For Zr3Hf3Ti2O16 (C2), the strain normal to the plane depends on the biaxial strain in the (010) plane. The aim is to find the setting that gives 0.355 % within a tolerance of 0.070 %, and PBE calculations in GPAW 26.7.0 are used for this. Calculations can be carried out at the following settings only: -1, -0.5, +0.5 and +1 %.

At +1 %, the calculation yields -0.742 %.

The next setting is fixed by the observation that a crystal that is stretched in a plane usually gets thinner across it. As the present value is too low, the run is made at -0.5 %. It gives 0.345 %. The target of 0.355 % is thus met within the tolerance, and the search is complete after two runs.